**Screening crystals that contain tin for a target bulk modulus**

The question is which of 12 crystals that contain tin has a bulk modulus of 215.0 GPa, within 6.0 GPa. The bulk modulus is calculated with PET-MAD-S 1.6 in UPET, one candidate at a time. Here are the volumes per atom of the candidates, taken from calculations done before:

| candidate | volume per atom (Å³) |
|---|---|
| Be2SiSnSb4 (I-4) | 26.21 |
| GeSn6C5 (R3) | 17.80 |
| Si5SnN8 (Pm) | 11.30 |
| HgSnTeS (P4/mmm) | 27.02 |
| SiSn3 (P-4m2) | 31.23 |
| HfWSi4Sn2O16 (P-4m2) | 10.63 |
| ZnSnSe2 (R-3m) | 22.67 |
| HgSnPN (P3m1) | 21.06 |
| Zr2PtSnS8 (C2/m) | 22.99 |
| Mg2Sn2Te3S (Pmmm) | 27.46 |
| SiSnPb3 (R3m) | 35.74 |
| ZrSn2N4 (Pm) | 16.52 |

Earlier results for crystals that contain tin show that those with a larger volume per atom mostly have a lower bulk modulus. That is a useful guide when choosing the next candidate. The calculation for Be2SiSnSb4, the first candidate, gives 55.9 GPa. Too low. A smaller volume per atom should help, so HfWSi4Sn2O16 is next, with a volume per atom of 10.63 Å³, and it gives 214.9 GPa. So this crystal is the one, found after two runs.